The aim of this search is a Fermi velocity of 6.74 ×10⁵ m/s within 0.30 ×10⁵ m/s among 13 crystals of space group P3m1. The Fermi velocity of each candidate was calculated individually with rVV10 in VASP. From earlier calculations, I have the following values of volume per atom for the candidates.

```
candidate  volume per atom (Å³)
Mn2PCl                    20.93
AlBSeC                    12.81
TaNbC                     14.40
Mn2PI                     24.34
TiSeS                     21.06
TaNbSi                    18.14
HfTeS                     27.03
AlGaSbN                   19.83
AlBTeC                    15.87
TaNbN                     14.06
SnSbCl                    31.52
AlBCS                     12.25
TiTeS                     23.91
```

Among crystals of space group P3m1, a larger volume per atom has mostly gone with a lower Fermi velocity in earlier results, and I chose candidates accordingly.

Starting with TaNbN, I obtain 5.77 ×10⁵ m/s.

To raise the result, I turned to AlBCS, which has a smaller volume per atom of 12.25 Å³. Its result is 6.64 ×10⁵ m/s.

The calculation for AlBCS gives 6.64 ×10⁵ m/s, which meets the target of 6.74 ×10⁵ m/s.